The goal is to find, among 8 crystals of space group I-42d, a crystal with a band gap of 0.87 eV. A deviation of 0.04 eV is accepted. The band gap of each candidate is computed separately with HSE06@PBE in GPAW. All calculations start from structures that r2SCAN had already relaxed. The table below lists the mean atomic mass of each candidate, which is already known.

```
candidate,mean atomic mass (u)
MgGeAs2,61.7
AlAgSe2,73.2
InAgS2,71.7
AlAgTe2,97.5
CdSiAs2,72.6
AlAgS2,49.7
AlInP2,50.9
AgInTe2,119.5
```

Within crystals of space group I-42d, the mean atomic masses and band gaps from earlier results mostly move in opposite directions. A higher mean atomic mass thus points to a smaller band gap. This guides which candidate is tried next. First, AlAgSe2 is calculated. The result is 2.26 eV. The result exceeds the target. So we choose AgInTe2, whose mean atomic mass is higher at 119.5 u. Its result is 0.85 eV. The tolerance is met by this crystal. The search took two runs in total.